Dependence of the lattice parameter a of PdBi (NiAs type) on share of Bi replaced by Sb

The question is at which share of Bi replaced by Sb the lattice parameter a of PdBi (NiAs type) reaches 4.25 Å, within 0.01 Å. Calculations with PET-OMat-S in UPET 0.3.1 answer it. Calculations are available only at 0, 6.25, 12.5 and 25 %, so the answer must be chosen from these settings.

Starting at 6.25 % gives 4.29 Å.

The value is too high so far, and the direction of change is not yet known, so 25 % is tried next. The result is 4.25 Å. This meets the target of 4.25 Å within the tolerance, and no further runs are needed.